The pressure at which AlN (wurtzite) reaches the wanted band gap

We looked for the pressure that brings the band gap of AlN (wurtzite) to 4.29 eV, with a tolerance of 0.02 eV, using LDA in FLEUR. We did not relax the structures in this step. They had already been relaxed with PBEsol. Only the settings 0, 2, 4 and 8 GPa were possible for the runs.

The first run, at 0 GPa, gives 4.20 eV. The value from the first run, at the extreme setting, was too low. With only one direction left to go, we moved on to 2 GPa. This run gave 4.29 eV. That lies within the tolerance of the target, so no more runs are needed.